**Search for a specified electron affinity among films that contain indium**

The task is to identify which of 9 films that contain indium has an electron affinity of 4.28 eV, within 0.04 eV. The electron affinity is calculated for one candidate at a time with PBEsol+D3 in SIESTA. The geometries were taken from an earlier relaxation with PBE. The candidates and their band gap, as obtained in earlier calculations, are listed in the table below.

```json
[
  {"candidate": "InN(11-20)", "crystal structure": "wurtzite", "film": "5.4 Å", "band gap (eV)": 0.4},
  {"candidate": "InCuO2(11-20)", "crystal structure": "P6_3/mmc", "film": "6.7 Å", "band gap (eV)": 0.3},
  {"candidate": "InAlN2(11-20)", "crystal structure": "R3m", "film": "6.7 Å", "band gap (eV)": 1.0},
  {"candidate": "AlIn2P3(11-20)", "crystal structure": "P3m1", "film": "8.2 Å", "band gap (eV)": 1.4},
  {"candidate": "InP(110)", "crystal structure": "zinc blende", "film": "4.2 Å", "band gap (eV)": 1.9},
  {"candidate": "Ga2InP3(110)", "crystal structure": "Cmc2_1", "film": "3.9 Å", "band gap (eV)": 2.1},
  {"candidate": "AlInAsP(11-20)", "crystal structure": "R3m", "film": "4.1 Å", "band gap (eV)": 2.0},
  {"candidate": "AlIn2As2P(11-20)", "crystal structure": "P3m1", "film": "4.2 Å", "band gap (eV)": 1.8},
  {"candidate": "Al2InSb3(11-20)", "crystal structure": "P3m1", "film": "4.5 Å", "band gap (eV)": 1.4}
]
```

Among films that contain indium, a larger band gap has in earlier results mostly gone with a smaller electron affinity. The choice of candidates is guided accordingly. Starting with InP(110), the calculation yields an electron affinity of 3.53 eV. The result lies below the target, so InAlN2(11-20) is taken next because of its smaller band gap of 1.0 eV. It gives 4.26 eV. The crystal sought has thus been found after two runs.